The search asks which of 9 crystals of two elements has a minimum direct gap of 1.515 eV, within 0.100 eV. The minimum direct gap is calculated with rev-vdW-DF2 in CP2K 2026.2, one candidate at a time. Values of the formation energy for all candidates, taken from earlier calculations, appear in the following table.

\begin{tabular}{lrr}
\hline
candidate & structure & formation energy (eV/atom) \\
\hline
RuS2 & Pa-3 & -0.79 \\
NaCl & rock salt & -1.97 \\
GeC3 & P-4m2 & 0.87 \\
WSe3 & P4/ncc & 0.00 \\
ZnS & NiAs type & -0.63 \\
Ge3N4 & I-43d & -0.08 \\
SiGe & wurtzite & 0.06 \\
ScI3 & P-31m & -1.62 \\
NaBr & rock salt & -1.77 \\
\hline
\end{tabular}

The choice of candidates followed a trend seen in earlier results for crystals of two elements, where a higher formation energy mostly comes with a smaller minimum direct gap.

The search starts with NaBr, whose minimum direct gap comes out at 4.039 eV.

Since the value lies above the target, the search moves to a higher formation energy and takes Ge3N4 (-0.08 eV/atom), which yields 1.526 eV.

This crystal is therefore the one the search was looking for, found after two runs.